Searching crystals of space group Cmcm that contain oxygen for a wanted formation energy

We search 9 crystals of space group Cmcm that contain oxygen for one with a formation energy of −2.116 eV/atom, allowing 0.007 eV/atom either way. Each candidate is calculated on its own, with HSE06 in VASP 6.6.1. Here is the mean atomic mass of each candidate, which is already known:

```
candidate  mean atomic mass (u)
CaNiO2                    32.69
NiPbO2                    74.47
SrNiO2                    44.58
BaZnO2                    58.68
MgSiO3                    20.08
MgSnO3                    38.20
BaNiO2                    57.01
MgGeO3                    28.99
SrO2                      39.87
```

Earlier results for crystals of space group Cmcm that contain oxygen show that those with a higher mean atomic mass mostly have a higher formation energy. We use this to guide our choice.

We begin with SrNiO2, and the result is −2.083 eV/atom.

That is too high, so next we try a crystal with a lower mean atomic mass: SrO2, whose mean atomic mass is 39.87 u. It gives −1.938 eV/atom.

This time the rule of thumb did not work: the result for SrO2 moved away from the target. Other things besides the mean atomic mass matter, and the search goes on. Since the result is too high, the next candidate should have a lower mean atomic mass. We take MgGeO3 (28.99 u) and get −2.114 eV/atom.

So the answer is MgGeO3, with a value of −2.114 eV/atom. That took three runs in all.